### Selecting from oxygen vacancies by defect formation energy

The task: find one of 12 oxygen vacancies whose defect formation energy is 2.943 eV, within 0.100 eV. We calculate candidates one by one with PBEsol in VASP. The table below shows the maximum shift of a host atom for each candidate, taken from earlier calculations.

```
candidate  crystal structure                                               defect  max. shift of a host atom (Å)
ScAl3O6                   Cm  O vacancy (next to 1 Al and 2 Sc), cell of 29 atoms                           0.19
AlGa3GeO8                 Cm            O vacancy (site 5 of 8), cell of 25 atoms                           0.20
Na2LiN3O6               Imm2            O vacancy (site 1 of 2), cell of 23 atoms                           0.43
Zr3TiO8                I-42m            O vacancy (4-fold site), cell of 23 atoms                           0.23
CdCO3                   R-3c                          O vacancy, cell of 29 atoms                           0.57
Li3BrO                 Pm-3m                          O vacancy, cell of 39 atoms                           0.09
LiBO2                 P2_1/c            O vacancy (4-fold site), cell of 31 atoms                           0.13
HfTi2VO8                P2/m   O vacancy (next to 2 Ti and 1 V), cell of 23 atoms                           0.24
LaYNb2O8                  C2            O vacancy (site 1 of 4), cell of 23 atoms                           0.13
LaLuO3                 P-3m1           O vacancy (12-fold site), cell of 29 atoms                           0.07
Ir2Pb2O7               Fd-3m            O vacancy (4-fold site), cell of 43 atoms                           0.21
Rb2WO4                  C2/m            O vacancy (site 2 of 3), cell of 27 atoms                           0.29
```

For oxygen vacancies, earlier results link the two properties: when the maximum shift of a host atom is larger, the defect formation energy is mostly lower. We choose candidates with this in mind.

The search begins with the O vacancy in Li3BrO, at a defect formation energy of 6.512 eV. We need a lower value, so we move to a larger maximum shift of a host atom. The O vacancy in Na2LiN3O6 has 0.43 Å and gives 2.931 eV. This is within the tolerance of the target, and the search stops after two runs.